### Finding the strain along [001] under uniaxial stress that gives CrPtS4 (P2/m) a prescribed volume per atom

The volume per atom of CrPtS4 (P2/m) is to be brought to 17.546 Å³, with a tolerance of 0.009 Å³, by varying the strain along [001] under uniaxial stress. All values are obtained from rev-vdW-DF2 calculations in VASP. Only a limited set of settings is available for the calculations, namely -1.5, -0.75, 0, +0.75 and +1.5 %.

The search is begun at −1.5 %, where 17.391 Å³ is found. It is known that stretching a crystal usually gives it more volume. With the current value too low, the setting is therefore moved to 0 %, and 17.480 Å³ is obtained.

The target has been approached but not reached. Continuing in the same direction, +0.75 % is chosen, and 17.526 Å³ is obtained. As the previous step was correct in direction but short of the target, the next run is made at +1.5 %, giving 17.570 Å³. No setting meets the tolerance. The neighbouring settings +0.75 % and +1.5 % give results on either side of 17.546 Å³, and the nearer of them, from +0.75 %, is 17.526 Å³. Linear interpolation between the two places the target at about +1.09 %.